Target lattice parameter a for Pt3Se4S2 (R3): a search over the share of Se replaced by Te

The aim here is to find the share of Se replaced by Te that gives Pt3Se4S2 (R3) a lattice parameter a of 6.48 Å within 0.02 Å. All calculations were done with PBEsol in VASP 6.6.1. Only 0, 25, 50, 75 and 100 % can be used as settings.

I started at 100 %, which gives 6.74 Å. First run: an extreme setting, and the value is too high. There is nothing further out in that direction, so the search moves the other way. 50 % gives 6.58 Å. A straight line through the last two runs reaches the target at about 19 %. The nearest available setting is 25 %, which gives 6.47 Å. That is close enough to the target of 6.48 Å, and no further runs were needed.